Among 11 crystals that contain gallium, the one with a basal-plane lattice thermal conductivity at 300 K of 13 W/(m K), within 3 W/(m K), was sought. The basal-plane lattice thermal conductivity at 300 K was calculated for one candidate at a time with PBEsol in VASP. The mean atomic mass of each candidate is already known and is listed below.

| candidate | mean atomic mass (u) |
|---|---|
| Ga3SbAs2 (I-4m2) | 80.13 |
| GaAlN2 (P4/mmm) | 31.18 |
| GaIn2P3 (I-4m2) | 65.38 |
| GaAl3N4 (P3m1) | 25.84 |
| Ga3InSb2As2 (P3m1) | 89.67 |
| GaSiP (R3m) | 42.93 |
| AlGa2BN4 (P-42m) | 29.16 |
| GaInP2 (P3m1) | 61.62 |
| Ga2InP3 (P3m1) | 57.86 |
| AlGaAg2O4 (P-3m1) | 47.06 |
| Al3Ga2InSb6 (P3m1) | 88.81 |

In the search, use was made of the tendency, seen in earlier results for crystals that contain gallium, of a higher mean atomic mass to go mostly with a lower basal-plane lattice thermal conductivity at 300 K.

For Ga3SbAs2, the first candidate, the calculation gave 22 W/(m K). This result is too high, so a candidate with a higher mean atomic mass was taken next: Al3Ga2InSb6, with a mean atomic mass of 88.81 u. It gave 14 W/(m K). The result matches the target of 13 W/(m K), and the search among the crystals was ended.